Using BLYP in SIESTA 5.4.2, we calculate the ionisation energy of 15 films that contain oxygen one at a time until one reaches 7.33 eV, within 0.20 eV. The calculations start from crystal structures that PBEsol has already relaxed.

We already know the band gap of each candidate from previous calculations. The values are as follows.

| candidate | crystal structure | film | band gap (eV) |
|---|---|---|---|
| Ag2O(111) | Pn-3m | 10.9 Å | 0.5 |
| LuYO3(11-20) | P3m1 | 5.4 Å | 2.5 |
| Y3Al3Se2O7(11-20) | – | 8 Å, Se at the surface | 2.6 |
| Ti2O3(10-11) | R-3c | 4.2 Å | 0.3 |
| GaCuO2(100) | Pna2_1 | 8.0 Å | 0.4 |
| TaNO(010) | P2_1/c | 10.1 Å | 0.7 |
| ScInO3(11-20) | R3c | 8.1 Å | 2.1 |
| Y3Al3S2O7(11-20) | – | 8 Å, S at the surface | 3.1 |
| AlGaO3(0001) | R-3 | 17.7 Å | 3.9 |
| GeSnO4(010) | Cmmm | 6.6 Å | 1.3 |
| YTaO4(010) | P2/c | 5.4 Å | 4.7 |
| NbGaO4(100) | I-4m2 | 7.6 Å | 2.9 |
| ZrTiPb2O6(010) | Amm2 | 4.0 Å | 1.2 |
| HfO2(110) | I4_1/amd | 4.2 Å | 2.9 |
| ZrHfO4(010) | Pmmn | 7.1 Å | 3.5 |

The choice follows a trend seen in earlier results for films that contain oxygen. Those with a larger band gap mostly have a higher ionisation energy.

1. The first candidate is ZrHfO4(010). It gives 5.53 eV.
2. That is too low, so we turn to a crystal with a larger band gap: YTaO4(010), with 4.7 eV. It gives 7.28 eV.

That value matches the target, 7.33 eV, and the search ends after two runs.